**Search over biaxial strain in its plane for a target ionisation energy in WS2 (single layer)**

Using GPAW 26.7.0 with PBEsol, we look for the biaxial strain in its plane at which the ionisation energy of WS2 (single layer) comes to 5.784 eV, to within 0.004 eV. At settings other than -1, -0.5, 0, +0.5 and +1 %, no runs can be done.

With 0 % as the starting point, the value is 5.740 eV.

With the value below target and no direction yet known, a run at +1 % follows and yields 5.783 eV. This falls within the tolerance, so the search for 5.784 eV ends with two runs.